Wanted is the strain along [010] under uniaxial stress at which the uniaxial stress of AuPdSn8 (C222) comes to 0.483 GPa, give or take 0.070 GPa. The answer comes from calculations with MACE-MPA-0 in MACE 0.3.16. The available settings are limited to -1.6, -0.8, +0.8 and +1.6 %.

The first run is at -0.8 % and gives -0.337 GPa. So far the value is too low. It is known that more stretching needs more tensile stress. This points to +0.8 % as the next setting. The result is 0.331 GPa. The result is still short of the target, though it moved the right way. The next run, at +1.6 %, gives 0.661 GPa. Neither +0.8 % nor +1.6 % gives a result within the tolerance. They are neighbours, and 0.483 GPa lies between their results. The nearest is +0.8 %, with 0.331 GPa. A straight line between the two reaches the target at about +1.17 %.

The table lists each run described above, in order.

```json
[
  {"strain (%)": -0.8, "uniaxial stress (GPa)": -0.337},
  {"strain (%)": 0.8, "uniaxial stress (GPa)": 0.331},
  {"strain (%)": 1.6, "uniaxial stress (GPa)": 0.661}
]
```